### Finding the biaxial strain in its plane at which ZrHfSn2Se8 (single layer) reaches a target film height

We determine at what biaxial strain in its plane the film height of ZrHfSn2Se8 (single layer) comes to 3.12 Å within a tolerance of 0.01 Å. The calculations are carried out with PBEsol in VASP. Runs are available at -1.5, 0, +1.5 and +3 % and at no other setting.

The search opens with a run at +1.5 %, which gives 3.14 Å.

Because the value is too high and the direction of the change is not yet known, a second calculation is carried out at 0 %, giving 3.20 Å.

The last step went the wrong way, so the next run is made on the other side, at +3 %, and gives 3.08 Å.

No available setting meets the tolerance. The target of 3.12 Å lies between the results for the neighbouring settings +1.5 % and +3 %, but neither comes close enough. The closer of the two is +1.5 %, with 3.14 Å, and a straight line between the two results reaches the target at about +2.0 %.